This search finds the biaxial strain in the (0001) plane for which AlAgO2 (P6_3/mmc) reaches a density of 6.27 g/cm³, with a tolerance of 0.01 g/cm³. Runs use PBEsol in VASP. The answer must come from runs at 0, +0.5, +1 and +1.5 %, since these are the only settings that can be computed.

Starting at 0 % gives 6.32 g/cm³. Stretching a crystal usually lowers its density. As the value is too high, +1 % is the next setting to try. It gives 6.22 g/cm³. A straight line through the last two runs reaches the target near +0.50 %. The nearest available setting, +0.5 %, gives 6.27 g/cm³. The target is met within the tolerance, which ends the search.